Reaching a target strain normal to the plane in Ti3PdSi4 (Pm) by adjusting the biaxial strain in the (001) plane

At what biaxial strain in the (001) plane does the strain normal to the plane of Ti3PdSi4 (Pm) come to 1.2 %, within 0.3 %? Calculations with PET-MAD-S 1.6 in UPET 0.3.1 answer this. The available settings are limited to -2, -1, +1 and +2 %.

Starting at +1 %, the result is -1.3 %. Our current value is too low, and a crystal that is stretched in a plane usually gets thinner across it. The search therefore moves to -2 %, which gives 2.6 %. The last two runs, joined by a straight line, put the target at roughly -0.9 %. At -1 %, the closest setting to that, the result is 1.3 %. The result is close enough to the target, so we are done after three runs.